The task is to find the biaxial strain in the (0001) plane at which Li3P (P6_3/mmc) has a strain normal to the plane of -0.07 %, within 0.01 %. I use PET-OMat-S calculations in UPET 0.3.1 for it. The available runs cover -2, -1, +1 and +2 %, with nothing in between.

The first result, at -2 %, is 0.12 %. At this point the result is too high, and a crystal that is stretched in a plane usually gets thinner across it. That points to -1 %, and the run there gives 0.04 %. Going by a straight line through the last two points, the target lies at about +0.4 %. So I take +1 %, the nearest setting, which gives -0.03 %. The linear estimate from the last two runs puts the target at about +2.1 %. At +2 %, the closest setting I can use, the value is -0.07 %. This meets the target -0.07 % within the tolerance, so no further runs are needed.

I put all the runs described so far into the following table, in the order I made them.

```
strain (%)  normal strain (%)
-2                       0.12
-1                       0.04
1                       -0.03
2                       -0.07
```